We ask at which strain along [001] under uniaxial stress the product of resistivity and mean free path of Al2Cu (I4/mcm) reaches 7.774 ×10⁻¹⁶ Ω m², within 0.020 ×10⁻¹⁶ Ω m². PBEsol calculations in VASP answer this. Calculations are available only at -1.2, 0, +1.2 and +2.4 %.

We start at 0 %. This gives 7.593 ×10⁻¹⁶ Ω m². Too low so far. With one run, the way is unclear. We test +2.4 %, which gives 7.341 ×10⁻¹⁶ Ω m². A linear estimate from the last two runs gives about -1.7 %. We run at -1.2 %, the closest setting, and obtain 7.766 ×10⁻¹⁶ Ω m². The run at -1.2 % gives 7.766 ×10⁻¹⁶ Ω m² and meets the target.